For CaGaGeH (P3m1), the aim is to locate the share of Ge replaced by Sn at which the maximum zone-centre vibration frequency equals 1256.84 cm⁻¹ within 3.00 cm⁻¹. The runs below were done with PBEsol in VASP. Calculations for this entry are available only at 0, 33.3, 66.7 and 100 %.

The search begins at 33.3 %, where the result is 1218.72 cm⁻¹.

That falls short of the target, but one run alone does not reveal the direction to take. A second run at 100 % yields 1255.83 cm⁻¹. The value is close enough to the target of 1256.84 cm⁻¹, which ends the search after two runs.